Runs with r2SCAN+SOC in the unnamed plane-wave code were made to find the thickness of a film with (001) faces at which Pd (fcc) had a mean nearest-neighbour distance of 2.7428 Å, within 0.0006 Å. Only the settings 5.9, 9.8, 13.7 and 17.6 Å were available for the runs.

At 17.6 Å, the first run gave 2.7549 Å. A value that was too high came from the first run, which had used the setting at the end of the range. The search therefore continued with 9.8 Å on the only side left, and this run gave 2.7485 Å. The direction was right but the distance too short, so 5.9 Å was tried next and gave 2.7429 Å. This value was accepted as within the tolerance, which ended the search.

For reference, the runs described above are listed below in the order in which they were made.

| thickness (Å) | mean nearest-neighbour distance (Å) |
|---|---|
| 17.6 | 2.7549 |
| 9.8 | 2.7485 |
| 5.9 | 2.7429 |